### Finding the biaxial strain in the (0001) plane at which WN (wurtzite) attains a chosen density of states near the Fermi level

Using LDA in Elk, I searched for the biaxial strain in the (0001) plane at which the calculated density of states near the Fermi level of WN (wurtzite) equals 0.62 states/eV per atom to within 0.01 states/eV per atom. For the geometries, I used structures relaxed beforehand with a different method, PBEsol. Calculations can be carried out only at the following settings: -3.6, -2.4, -1.2 and 0 %.

I began at -3.6 % and obtained 0.59 states/eV per atom.

My first run, at an end of the range of settings, fell short of the target. With every remaining setting on one side of it, I continued with -1.2 % and obtained 0.65 states/eV per atom.

The last two runs, joined by a straight line, point to about -2.4 %. At -2.4 %, the closest available setting, I obtained 0.62 states/eV per atom.

With this value inside the tolerance, I stopped the search after three runs in total.